The share of Ga replaced by Al required for a given band gap of YGa2InO6 (R3)

The aim is to establish the share of Ga replaced by Al for which the band gap of YGa2InO6 (R3) lies within 0.070 eV of 2.769 eV. To this end, runs at several settings were made with PBEsol in ABINIT. Calculations can be performed only at the following settings: 0, 25, 50, 75 and 100 %.

Starting at 100 %, one obtains 3.391 eV.
A value that is too high at the extreme setting used first confines the search to one side. Accordingly, the next run is made at 75 % and gives 3.178 eV.
Drawing a straight line through the two most recent results, one expects the target at roughly 27 %. At 25 %, the nearest setting to this, the value is 2.642 eV.
Since the results at 25 % and 75 % lie on either side of the target, a setting between them, 50 %, is chosen next. The value obtained is 2.983 eV.
The target of 2.769 eV lies between the results for the neighbouring settings 25 % and 50 %, but neither result is within the tolerance. The closer of the two is 25 %, with 2.642 eV. A straight line between the two results reaches the target at about 34 %.